At which shear strain between [010] and [100] does the effective electron mass of Sc2TaNbO8 (P2) reach 2.097 mₑ, within 0.010 mₑ? We answer this with PBE calculations in Quantum ESPRESSO 7.5. The search is limited to 0, +2.25, +4.5 and +6.75 %. Runs at other settings are not possible.

First run: 0 %, giving 2.057 mₑ. After a first run at the end of the range that came out too low, only one direction is left. +4.5 % gives 2.186 mₑ.

From the last two runs, a straight line hits the target at roughly +1.4 %. At +2.25 %, the closest setting, the result is 2.091 mₑ. That matches 2.097 mₑ within the tolerance, and the search is done.

Here are all the runs, in the order they were carried out.

```
strain (%)  electron mass (mₑ)
0                        2.057
4.5                      2.186
2.25                     2.091
```